Goal: a density of 4.717 g/cm³ for Si3Ge3N8 (R3), within 0.020 g/cm³, by varying the biaxial strain in the (0001) plane. All runs use PBEsol in Quantum ESPRESSO. Each run must use one of the following settings: -4.5, -3, -1.5 and 0 %.

Run 1 at -1.5 %: 4.812 g/cm³.

The current value is too high. Since stretching a crystal usually lowers its density, the next run uses 0 %, which gives 4.706 g/cm³. This is within the tolerance, so the search ends.